### Which of the crystals that contain phosphorus has the wanted volume per atom

Which of 15 crystals that contain phosphorus comes to a volume per atom of 22.67 Å³, within 0.30 Å³, is found by calculating the candidates one after another with revPBE+D3(BJ) in VASP. We already know the mean atomic mass of all candidates. The table lists it.

| candidate | structure | mean atomic mass (u) |
|---|---|---|
| Al2Ga3InP6 | P3m1 | 47.0 |
| AlP | wurtzite | 29.0 |
| Al4As3P | P-43m | 45.5 |
| Al2AsP | P-4m2 | 40.0 |
| AlInAsP | Pmm2 | 61.9 |
| AlInBiP | Pmm2 | 95.4 |
| Al3GaIn2As3P3 | Cm | 58.2 |
| AlGaAsP | R3m | 50.7 |
| Al4AsP3 | P-43m | 34.5 |
| Al3Ga2InAs3P3 | Cm | 54.4 |
| AlP | zinc blende | 29.0 |
| Cu3SbP | P-6m2 | 68.7 |
| GaInP2 | P-4m2 | 61.6 |
| AlInAsP | R3m | 61.9 |
| AlInSbP | Pmm2 | 73.6 |

Among crystals that contain phosphorus, a higher mean atomic mass has mostly gone together with a larger volume per atom in earlier results, and the search makes use of this. For AlInAsP (Pmm2), tried first, the volume per atom is 23.67 Å³. To bring the value down toward the target, we take Al3Ga2InAs3P3, with a lower mean atomic mass of 54.4 u. Its result is 21.95 Å³. A straight line through the last two results puts the target at a mean atomic mass of about 57.5 u. Of the candidates left, Al3GaIn2As3P3 comes nearest (58.2 u), and it gives 22.83 Å³. This result is within the tolerance, and so this crystal is the answer to the search.